# Screening crystals of space group P2/m that contain sulfur for a target Young's modulus

Which of 10 crystals of space group P2/m that contain sulfur has a Young's modulus of 58.28 GPa, within 1.00 GPa? The Young's modulus is calculated for one candidate at a time with PBE+D3(BJ) in the unnamed plane-wave code.

For each candidate, the mean nearest-neighbour distance is already known from earlier calculations:

```
candidate  mean nearest-neighbour distance (Å)
HfTiSe2S2                                2.498
NbSbS4                                   2.493
In4Te3S3                                 2.689
PtSnS4                                   2.430
PtReS4                                   2.380
As4Te3S3                                 2.581
In4Se3S3                                 2.627
WSnS4                                    2.437
Sb4Te3S3                                 2.768
PtSnSe2S2                                2.479
```

The choice is guided by a trend seen in earlier results for crystals of space group P2/m that contain sulfur: those with a larger mean nearest-neighbour distance mostly show a lower Young's modulus. The search starts with NbSbS4, whose Young's modulus comes out as 69.85 GPa. Since the value is too high, the search turns to a larger mean nearest-neighbour distance, choosing In4Se3S3 (2.627 Å). It gives 44.36 GPa. On a straight line through the two latest results, the target corresponds to a mean nearest-neighbour distance near 2.554 Å. Next is As4Te3S3, the closest of those left at 2.581 Å. It gives 67.46 GPa. The search ended without a match. Judging by the results so far and the rule that guided the search, the wanted crystal should have a mean nearest-neighbour distance between 2.581 Å and 2.627 Å, but none of the untried candidates falls in that range. The closest result was that of As4Te3S3, at 67.46 GPa.